This search finds the share of C replaced by P for which the lattice parameter c of Zr3Ta4C7 (C2/m) equals 7.9320 Å within 0.0070 Å. Calculations: PBEsol, VASP. We can only run the calculations at 0, 4.76, 7.14 and 14.29 %.

Starting at 0 % yields 7.8654 Å. The first run used an end setting and gave a value that was too low. Only settings on one side remain. The next is 7.14 %, which gives 7.9350 Å.

This is within the tolerance, so the search ends. Exactly 7.9320 Å would need about 6.83 %, by interpolation between runs.